Problem: from 12 films that contain niobium, find a crystal with a work function of 4.00 eV (tolerance 0.06 eV). The work function is computed with PBEsol in the unnamed code for one candidate at a time. Earlier calculations have already determined the mean nearest-neighbour distance of each candidate. These values are listed here.

```
candidate         crystal structure                    film  mean nearest-neighbour distance (Å)
ZrTi2NbN4(11-20)                R3m                   6.1 Å                                2.028
Ta3Nb2C5(110)                     –  8 Å, Nb at the surface                                2.139
TaNb3S8(100)                   Cmmm                  12.7 Å                                2.372
Nb2N(10-10)                   P-31m                   9.1 Å                                2.093
NbO(110)                          –  8 Å, Nb at the surface                                2.051
Nb4CN(010)                   P2_1/m                   4.7 Å                                2.069
MgNb2S4(001)                   Pnnm                   6.7 Å                                2.406
Nb4CN2(100)                   I-4m2                   6.6 Å                                2.106
NbAlMo(11-20)                  P3m1                  11.3 Å                                2.651
NbVSi4(0001)                      –   9 Å, V at the surface                                2.478
NbNi4P2(001)               P4_2/mnm                   5.3 Å                                2.260
Nb2Al3Ni(10-10)            P6_3/mmc                   8.9 Å                                2.553
```

Among films that contain niobium, earlier results show a common trend: the larger the mean nearest-neighbour distance, the larger the work function, in most cases. This trend directs the search.

We start with ZrTi2NbN4(11-20), which gives 3.21 eV.

The last value is too low. Choosing a larger mean nearest-neighbour distance leads to TaNb3S8(100), with a mean nearest-neighbour distance of 2.372 Å, which gives 5.01 eV.

The last two points, taken on a straight line, give about 2.179 Å as the mean nearest-neighbour distance for the target. The nearest remaining crystal is Ta3Nb2C5(110), at 2.139 Å, and it yields 3.85 eV.

The value is too low. Moving to a larger mean nearest-neighbour distance, we calculate NbNi4P2(001), whose mean nearest-neighbour distance is 2.260 Å, and obtain 4.83 eV.

The search ends here without a result. According to the results so far and the rule that guided the search, the mean nearest-neighbour distance of the wanted crystal should lie in the interval from 2.139 Å to 2.260 Å. No untried candidate has a mean nearest-neighbour distance in that interval. The closest value, 3.85 eV, belongs to Ta3Nb2C5(110).